The density of FeS2 (Pa-3) depends on the pressure. Which pressure gives 5.485 g/cm³, within 0.020 g/cm³? PBEsol calculations in GPAW 26.7.0 are used to find out. Runs are available only at 0, 5, 10, 15 and 20 GPa.

Starting at 0 GPa gives 5.231 g/cm³.

The value so far is too low. Since pressure raises the density, the next setting is 5 GPa. It gives 5.368 g/cm³.

By a straight line through the last two results, the target lies near 9.3 GPa. So the next run is at 10 GPa. It gives 5.493 g/cm³.

This meets the target of 5.485 g/cm³. No further runs.

Runs, in the order made:

| pressure (GPa) | density (g/cm³) |
|---|---|
| 0 | 5.231 |
| 5 | 5.368 |
| 10 | 5.493 |